# Finding the pressure that gives BaAlGeH (P3m1) a target phonon-limited electron mobility at 300 K

We ask at which pressure the phonon-limited electron mobility at 300 K of BaAlGeH (P3m1) reaches 150.28 cm²/(V s), within 9.00 cm²/(V s). We answer this with PBEsol calculations in Quantum ESPRESSO 7.5. For the mobility, the bands were fitted to HSE06 in VASP, and the electron–phonon couplings come from a GGA in Quantum ESPRESSO. Calculations are available only at 0, 2, 4 and 8 GPa.

The initial setting is 0 GPa. It yields 129.70 cm²/(V s). The opening run, at an extreme setting, returns too low a value. This leaves settings on one side only. With 2 GPa, the result is 154.47 cm²/(V s). It matches 150.28 cm²/(V s) within the tolerance. The search ends after two runs. Between the runs, interpolation gives about 1.66 GPa for exactly 150.28 cm²/(V s).